Thickness of a film with (11-20) faces as a handle on the electron affinity of CdS (wurtzite)

Here's the question: at which thickness of a film with (11-20) faces does the electron affinity of CdS (wurtzite) reach 4.053 eV, to within 0.030 eV? We answer it with PBEsol calculations in VASP 6.6.1. Here the choice is fixed in advance: a run is possible at 4.1, 6.2, 8.3 and 10.3 Å and at no other setting.

First we try 8.3 Å, which gives 4.257 eV. The result is too high. To find out which way to go, we need a second point, taken at 10.3 Å, and it comes out at 4.330 eV. The last step moved away from the target, so now we try 4.1 Å, on the opposite side. It gives 3.790 eV. So the target lies between the results at 4.1 Å and 8.3 Å, and we try 6.2 Å, in between. That gives 4.048 eV. That is within the tolerance, so we stop.